**Finding the strain along [001] under uniaxial stress that gives W2MoSi6 (C2/m) a chosen volume per atom**

This search looks for the strain along [001] under uniaxial stress that gives W2MoSi6 (C2/m) a volume per atom of 13.55 Å³. The tolerance is 0.01 Å³. Each run uses PBE in VASP. Only -1.2, 0, +1.2 and +2.4 % can be used. Other settings are not available for runs.

First run: at 0 %, the value is 13.65 Å³. The value so far is too high. It is known that stretching a crystal usually gives it more volume. The next setting is therefore −1.2 %. It gives 13.55 Å³. That is close enough to 13.55 Å³. No further runs are needed.